To find the biaxial strain in the (001) plane at which the density of LaS (rock salt) comes to 5.60 g/cm³, give or take 0.02 g/cm³, I did a series of r2SCAN runs in the unnamed plane-wave code. Runs are possible at -2, -1, 0, +1 and +2 % and at no other settings.

Starting at −2 %, I get 5.76 g/cm³. The result so far is too high. Since stretching a crystal usually lowers its density, I moved to −1 %, which gives 5.66 g/cm³.

Drawing a straight line through the last two results puts the target near −0.4 %. So next is 0 %, giving 5.56 g/cm³. Result of the search: no setting fits. 5.60 g/cm³ falls between the results for the neighbouring settings −1 % and 0 %, outside the tolerance of both. Closest is 0 % (5.56 g/cm³). A straight line through the two results crosses the target at about −0.4 %.